In this example we search for a value of the biaxial strain in the (001) plane. At that value, the volume per atom of FeN (zinc blende) should be 9.217 Å³, give or take 0.010 Å³. We use PBEsol in Quantum ESPRESSO 7.5 for every run. Only the following settings can be chosen for a run: -2.4, -1.2, 0, +1.2 and +2.4 %.

The first run is at 0 %. It gives 9.094 Å³.

The current value is too low. Here the physics helps, since stretching a crystal usually gives it more volume. The next setting is therefore +1.2 %. It gives 9.154 Å³.

Draw a straight line through the last two runs. It reaches the target at about +2.5 %. The nearest available setting is +2.4 %, which gives 9.216 Å³.

That is what we wanted. The target of 9.217 Å³ is reached within the tolerance, and the search ends after three runs.